We search for the biaxial strain in the (111) plane that brings the minimum direct gap of WO3 (ReO3 type) to 2.24 eV, allowing 0.02 eV, using DD-PBE0 in the unnamed code. The crystal structures had been relaxed with HSE06 before these calculations. We can run the calculation at 0, +1.2, +2.4 and +3.6 %, but not at any other setting.

Starting from +1.2 %, the calculation returns 2.48 eV.

The first value is too high, and one point gives no direction. The run at +2.4 % returns 2.36 eV.

Drawing a straight line through the last two points gives about +3.6 %. The nearest setting we can use, +3.6 %, yields 2.23 eV.

With this, the target is met and the search is complete.